## Which strain along [0001] under uniaxial stress gives ScAl3C3 (P6_3/mmc) the wanted volume per atom

The task was to set the strain along [0001] under uniaxial stress so that ScAl3C3 (P6_3/mmc) had a volume per atom of 11.52 Å³, within 0.01 Å³. Calculations with PBEsol in VASP 6.6.1 answered it. The available settings were -1, -0.5, 0, +0.5 and +1 %. No others could be used.

The first run was at −0.5 %. It gave 11.48 Å³. Stretching a crystal usually gives it more volume. The value so far was too low, so this fixed the side to search. We ran +0.5 % and obtained 11.56 Å³.

Fitting a straight line to the last two points gave about 0.00 %. At 0 %, the nearest available setting, the value was 11.52 Å³. That fell within the tolerance. No further run was needed.